For AlP (zinc blende), the biaxial strain in the (001) plane giving a mean nearest-neighbour distance of 2.369 Å within 0.001 Å is sought by calculation (PBEsol, VASP 6.6.1). The calculations can be done at -2, -1, 0, +1 and +2 % and at no other settings.

Initial setting -2 %. Result: 2.354 Å. With the value too low, 0 % is taken next, since stretching a crystal usually moves its atoms apart. Obtained: 2.369 Å. The target was 2.369 Å, and this result is within tolerance. Done.